# Protocol: selecting one of the crystals of the Cu3Au type by its volume per atom

Aim: a crystal among 11 crystals of the Cu3Au type with a volume per atom of 13.20 Å³, within 0.50 Å³. Method: PBE+D3(BJ) in VASP, one candidate at a time. The candidates and their known mean atomic masses:

```
candidate,mean atomic mass (u)
Tl3Cu,169
TiPt3,158
ScAl3,31
Cu3Au,97
Ni3Si,51
S3O,28
InAg3,110
Sn3Se,109
In3As,105
InSb3,120
ZnGe3,71
```

I guide the choice by a trend seen in earlier results for crystals of the Cu3Au type: those with a higher mean atomic mass mostly have a larger volume per atom.

My first calculation is for Ni3Si. It gives 10.40 Å³. The last value is too low. I continue with Cu3Au, whose mean atomic mass of 97 u is higher, and get 12.86 Å³. That matches the target of 13.20 Å³ within the tolerance, and I stop after two runs.